### Screening crystals that contain tellurium for a target formation energy

The aim here is to find which of 10 crystals that contain tellurium has a formation energy of -2.59 eV/atom within 0.09 eV/atom, calculating the formation energy with r2SCAN+D4 in VASP for one candidate at a time.

The following table gives the known mean atomic mass of each candidate.

| candidate | structure | mean atomic mass (u) |
|---|---|---|
| BiSbTe3 | P2/m | 143 |
| Sb2TeSe2 | R-3m | 106 |
| Bi3SbTe6 | Pm | 151 |
| MgCd2Te2Se | Cm | 97 |
| BiSbTe3 | R-3m | 143 |
| AgTeSe2 | I4/mmm | 98 |
| BaLiLaTeO6 | F-43m | 51 |
| Bi4Te4SeS | P2/m | 146 |
| BaNaLaTeO6 | F-43m | 52 |
| Al2TeSe | P6_3mc | 65 |

Earlier results for crystals that contain tellurium show that those with a higher mean atomic mass mostly have a higher formation energy, and this guided the choice of candidates.

Bi3SbTe6 is taken first, and its formation energy comes to -0.24 eV/atom. To bring the value down, the search moves to a lower mean atomic mass and takes BaNaLaTeO6 (52 u), which gives -2.54 eV/atom. This is the crystal the search was looking for, so no further candidates were examined.